The target was a mean nearest-neighbour distance of 2.413 Å, within 0.002 Å. The candidates were 12 crystals that contain germanium. I calculated one at a time, with Tersoff in LAMMPS.

Here are the candidates with their known mean atomic masses:

```
candidate       mean atomic mass (u)
Si7Ge5 (P3m1)                   46.6
Si2Ge (P3m1)                    42.9
SiGe (R-3m)                     50.4
SiGe2 (Pmn2_1)                  57.8
Si11Ge3 (R3m)                   37.6
SiGe11 (Cm)                     68.9
SiGe3 (P-3m1)                   61.5
SiGe (P-3m1)                    50.4
SiGe7 (Cmm2)                    67.1
SiGe (Cm)                       50.4
Si3Ge (C2/m)                    39.2
Si3Ge (P-4m2)                   39.2
```

Earlier results help here. For crystals that contain germanium, those with a higher mean atomic mass mostly show a larger mean nearest-neighbour distance. So the mean atomic mass guides the search. The first candidate was SiGe (R-3m). Its mean nearest-neighbour distance came out at 2.376 Å. The result was below the target. So I went to a higher mean atomic mass and chose SiGe7 (67.1 u). That gave 2.419 Å. Drawing a straight line through the last two points gives a mean atomic mass of roughly 64.8 u. SiGe3, at 61.5 u, is the nearest one left. It gave 2.412 Å. That matches 2.413 Å within the tolerance. This is the one. It took three runs.